To establish the pressure that gives VHI (P6_3/mmc) a density of states near the Fermi level of 1.11 states/eV per atom (tolerance 0.01 states/eV per atom), a series of LDA calculations was performed with VASP. The crystal structures used in these calculations had previously been relaxed with PBE. Runs are available at 0, 2, 4 and 8 GPa and at no other settings.

We began at 0 GPa, which yielded 1.25 states/eV per atom.

An extreme setting was used for the first run, and its value exceeded the target. The remaining candidates therefore all lay to one side of it. Moving to 2 GPa gave 1.17 states/eV per atom.

A linear estimate based on the last two runs places the target near 3.5 GPa. We therefore calculated at 4 GPa, the closest available setting, and obtained 1.11 states/eV per atom.

The result is within the tolerance, and no further runs were needed. In total the search took three runs.

The runs set out above are listed again below, in the order in which they were completed.

```
pressure (GPa)	DOS within 0.2 eV of the Fermi level (states/eV per atom)
0	1.25
2	1.17
4	1.11
```